**Selecting one of the crystals that contain silicon by its estimated Vickers hardness**

An estimated Vickers hardness of 16.3 GPa, within 0.7 GPa, is sought among 11 crystals that contain silicon. Candidates are calculated one after another with PET-OMAD-S in UPET. Earlier calculations give the mean nearest-neighbour distance of each candidate. The table below lists them.

| candidate | mean nearest-neighbour distance (Å) |
|---|---|
| Si11Sn (Cm) | 2.36 |
| Si4Ge4SnC (Cm) | 2.23 |
| Si3N4 (P6_3/m) | 1.74 |
| Si8Ge3Sn (C2) | 2.39 |
| SiGe4SnN8 (R3m) | 1.93 |
| Si3SnC4 (R3m) | 1.91 |
| Si4GeC3 (P-43m) | 1.99 |
| Si8GeC7 (Pm) | 1.91 |
| SiGe3C4 (P-43m) | 1.93 |
| SiGe4Sn (I-4m2) | 2.47 |
| Si3Sn (Fmm2) | 2.42 |

In crystals that contain silicon, the mean nearest-neighbour distance and the estimated Vickers hardness mostly move in opposite directions, as earlier results show. Those with a larger mean nearest-neighbour distance thus tend to have a lower estimated Vickers hardness. This guided the search.

The first candidate is SiGe4Sn. Its estimated Vickers hardness is 4.9 GPa. This is too low. A crystal with a smaller mean nearest-neighbour distance is next. This is Si4Ge4SnC, with a mean nearest-neighbour distance of 2.23 Å. It gives 6.8 GPa. This falls short of the target. Si3SnC4 is chosen next, since its mean nearest-neighbour distance of 1.91 Å is smaller. The result is 20.5 GPa. A linear estimate from the last two results gives a mean nearest-neighbour distance of about 2.01 Å. The closest remaining crystal is Si4GeC3, at 1.99 Å. Its result is 15.8 GPa. This crystal is the one sought. The search needed four runs in total.